### Searching crystals that contain aluminium for a chosen formation energy

Which of 10 crystals that contain aluminium has a formation energy of −2.9481 eV/atom, within 0.0300 eV/atom? We calculate the formation energy with PBEsol in VASP, one candidate at a time.

Previous calculations supply the volume per atom for all candidates, which the table shows.

```
candidate,structure,volume per atom (Å³)
Al3GaAs3P,R3m,22.2
Al3CuPtRh,P4mm,13.5
Al3Ga2In3P7N,Cm,20.6
La2AlFeO6,R-3m,10.9
Al5InAs3P3,Cm,22.4
Al5Ni,C2/m,14.6
Al3Ga2As3N2,Cm,17.2
Al5InSbAs5,Pm,24.7
Al4PN3,P3m1,12.5
Al2AsN,P3m1,15.9
```

The choice follows a trend seen in earlier results for crystals that contain aluminium. Those with a larger volume per atom mostly have a higher formation energy.

For Al5InAs3P3, our first candidate, the formation energy is −0.4379 eV/atom.

That is too high, so we turn to a crystal with a smaller volume per atom: La2AlFeO6, with 10.9 Å³. It gives −2.9511 eV/atom.

With this crystal the search is complete after two runs, since it is the one we are looking for.